This brief looks for the thickness of a film with (110) faces at which Mg2ZnCdO4 (P4mm) has a band gap of 1.146 eV, to within 0.020 eV. The calculations use PBE and are run with VASP 6.6.1. For reference, the available settings are 4.4, 6.6, 8.9 and 11.1 Å, and no others.

The search starts at 8.9 Å, with a result of 1.083 eV. This is too low. One run does not show which way to go, so a second run is made at 11.1 Å. It gives 0.928 eV.

The target lies the other way. A run at 4.4 Å gives 1.371 eV. Between 4.4 Å and 8.9 Å the value passes the target, so 6.6 Å is tried next and gives 1.133 eV. The result meets the target within the tolerance, which ends the search after four runs.